The question was at which pressure the minimum direct gap of NaCNO (R3m) reached 4.640 eV, within 0.009 eV. It was answered with PBEsol calculations in VASP 6.6.1. Runs were available for 0, 2.5, 5, 7.5 and 10 GPa, and only for these.

A first run was made at 0 GPa. It gave 4.563 eV. The value from the first run was too low. That run had used an extreme setting, so all remaining settings lay on one side of it, and 2.5 GPa came next, giving 4.641 eV. Since this met the target within the tolerance, the search was complete after two runs. By interpolating between the runs, the setting for exactly 4.640 eV was estimated at about 2.47 GPa.